Searching crystals of three elements for a wanted band gap

We have 12 crystals of three elements. We want one whose band gap is 1.947 eV, give or take 0.200 eV. The band gap comes from HSE06 calculations in the unnamed plane-wave code, one crystal after another. The crystal structures were relaxed beforehand with PBEsol. Known in advance: the mean atomic mass of each candidate. Here it is:

| candidate | mean atomic mass (u) |
|---|---|
| GaCuO2 (Pna2_1) | 41.32 |
| MgTi2O4 (spinel) | 26.29 |
| Mg5CdO6 (Cm) | 27.49 |
| NbCrN2 (P4/mmm) | 43.23 |
| WMoO6 (Pmma) | 46.97 |
| K2Na3F5 (I4/mmm) | 24.22 |
| Co4Si3Ge (R3) | 49.08 |
| Si2SnO6 (C2) | 30.10 |
| W2MoSi6 (C222) | 70.24 |
| Sc3InN4 (Cmmm) | 38.21 |
| CrFeSe2 (P-3m1) | 66.45 |
| In5As2P3 (I-4m2) | 81.69 |

Earlier results for crystals of three elements show that a higher mean atomic mass mostly goes with a smaller band gap. This guides the choice.

We calculate W2MoSi6 first. It gives 0.305 eV.

Below the target. Next candidate: CrFeSe2, with a lower mean atomic mass of 66.45 u. Result: 0.000 eV.

For CrFeSe2, the value moved the wrong way. The mean atomic mass alone does not decide the result. We continue. Since the result is too low, we choose a crystal with a lower mean atomic mass. This is Co4Si3Ge, at 49.08 u. Its result is 0.000 eV.

This is too low. So the next crystal should have a lower mean atomic mass. We take Sc3InN4, with mean atomic mass 38.21 u. It gives 1.858 eV.

So the search ends with this crystal, close enough to 1.947 eV.